Find, with MACE-MPA-0 in MACE, the biaxial strain in the (0001) plane that gives LiMgPt4 (P-6) a volume per atom of 15.48 Å³ within 0.04 Å³. The available settings are 0, +1.2, +2.4 and +3.6 %, and no others.

Start at 0 %, which gives 15.19 Å³.

The current value is too low. As stretching a crystal usually gives it more volume, +1.2 % is the setting to try next. It gives 15.40 Å³.

Going on in the same direction, the run at +3.6 % gives 15.82 Å³.

Between +1.2 % and +3.6 % the target is crossed. At +2.4 %: 15.61 Å³.

The search ends without a match. The results for +1.2 % and +2.4 % enclose 15.48 Å³, yet both miss the tolerance, +1.2 % being closer with 15.40 Å³. A straight line gives about +1.7 %.